At which biaxial strain in the (001) plane does the mean nearest-neighbour distance of AlInAs2 (P-4m2) reach 2.559 Å, within 0.001 Å? We answer this with PBE calculations in VASP 6.6.1. Only the settings -1, 0, +1 and +2 % are available, so the search is limited to these values.

The search opens with a run at 0 %, which gives 2.542 Å. The value so far is too low. Since stretching a crystal usually moves its atoms apart, we move to +2 %, which gives 2.559 Å. With 2.559 Å at +2 %, the target is met. In total we needed two runs.